For CdTe (zinc blende), the share of Cd replaced by Mg is to be found at which the longitudinal speed of sound equals 3.726 km/s within 0.030 km/s. To this end, a series of calculations is performed in UPET 0.3.1 with PET-OMAD-S. Runs were possible at 0, 25, 50, 75 and 100 % only, and the discussion below is confined to these settings.

Beginning at 25 %, the first run returns 3.203 km/s. The result is too low. Since one run alone does not indicate the direction in which to proceed, a further calculation follows at 0 %, which yields 3.187 km/s. As the last step proved to be in the wrong direction, the search turns to 50 %, on the other side, where the value is 3.302 km/s.

Although the change went the right way, it fell short of the target, so the setting is advanced to 75 %. The result there is 3.485 km/s. Proceeding in the same direction, as the last step was insufficient, the next run at 100 % yields 3.728 km/s. With this result, the target of 3.726 km/s is met within the tolerance, and the search concludes after five runs.